The aim is to find the biaxial strain in its plane that brings the electron affinity of WMoS4 (single layer) to 4.236 eV within 0.020 eV, using LDA calculations performed in SIESTA. The available runs are restricted to the settings 0, +0.75, +1.5 and +2.25 %.

The search starts at 0 %, where the result is 4.132 eV.

Because the initial run was made at the extreme setting and its value was too low, the search could continue in one direction only. At +0.75 % the value is 4.239 eV.

The result agrees with the target of 4.236 eV within the tolerance, so no further run is needed.

From interpolation between the runs, exactly 4.236 eV corresponds to a setting of about +0.729 %.